Which of these 9 films with (010) faces that contain oxygen has a band gap of 4.104 eV, to within 0.200 eV? We find out by calculating candidates one after another with r2SCAN in the unnamed plane-wave code. Earlier calculations give the following mean nearest-neighbour distance for each candidate.

| candidate | crystal structure | film | mean nearest-neighbour distance (Å) |
|---|---|---|---|
| Cd5HgO6(010) | C2/m | 15.0 Å | 2.30 |
| Ta2O5(010) | Pmmn | 6.6 Å | 1.92 |
| MgSc2GeO6(010) | P2_1/c | 8.0 Å | 1.91 |
| ScTaO4(010) | C2/c | 5.4 Å | 1.90 |
| LuTaO4(010) | Pc | 10.1 Å | 1.97 |
| PbO2(010) | Pbcn | 11.9 Å | 2.12 |
| Ba6NO3F2(010) | C2/m | 11.7 Å | 2.61 |
| YNbO4(010) | C2/c | 16.4 Å | 1.94 |
| ZnCdO2(010) | Pmn2_1 | 12.2 Å | 1.98 |

Within films with (010) faces that contain oxygen, the band gap is mostly smaller when the mean nearest-neighbour distance is larger, based on earlier results. We lean on that here. For the first candidate, YNbO4(010), the band gap is 3.841 eV. The result is below target, so a smaller mean nearest-neighbour distance is called for. MgSc2GeO6(010) has 1.91 Å and comes out at 3.537 eV. MgSc2GeO6(010) moved us further from the target, contrary to the rule of thumb. So mean nearest-neighbour distance alone does not decide it, and we continue. Since the value is too low, we try ScTaO4(010), which has a smaller mean nearest-neighbour distance of 1.90 Å. Result: 4.157 eV. The search is done, since this crystal is the match. Total: three runs.